We run VASP with PBE on NaLuO2 (I4_1/amd) and change the biaxial strain in the (001) plane until the density lands on 7.34 g/cm³, within 0.01 g/cm³. The runs are limited to 0, +0.75, +1.5 and +2.25 %, and nothing in between.

Our first try is at 0 %, and it comes out at 7.40 g/cm³. Right now we are too high. Here the physics helps: stretching a crystal usually lowers its density. That points us to +1.5 %, which gives 7.28 g/cm³. We take a linear estimate through the last two runs: about +0.75 %. The nearest available setting, +0.75 %, gives 7.34 g/cm³. This one lands close enough to 7.34 g/cm³, inside the tolerance, and the search ends.